At which share of N replaced by C does the distance to the site's neighbours of BN (sheet) reach 1.4433 Å, within 0.0030 Å? We answer this with calculations using Tersoff in LAMMPS. Settings in between cannot be run. The allowed settings are 0, 6.25, 11.11 and 25 %.

We begin with 6.25 %. This gives 1.5092 Å. The result is above the target. We do not yet know the direction. A second run at 25 % gives 1.5096 Å. The direction was wrong. We switch to the other side with 0 %. This gives 1.4421 Å. The result agrees with 1.4433 Å within the tolerance. The search ends after three runs.